### Determination of the volume per atom that yields a prescribed pressure in As (bcc)

At which volume per atom does the pressure of As (bcc) come to 8 GPa, within 1 GPa? This is determined below with revPBE in VASP. The settings considered here are restricted to 16.997, 17.77, 18.542, 19.315, 20.088 and 21.633 Å³.

The search is begun at 21.633 Å³, where -7 GPa is found.
It is known that a smaller volume means a higher pressure. With the current value too low, the calculation was therefore repeated at 20.088 Å³, which yielded -3 GPa.
From a straight line through the two most recent results, the target is expected at about 15.84 Å³. The run is made at 16.997 Å³, the nearest available setting, and gives 13 GPa.
A straight line through the last two runs reaches the target at about 17.96 Å³. The nearest available setting, 17.77 Å³, gives 8 GPa.
The target is thus reached within the tolerance, and the search was completed after four runs.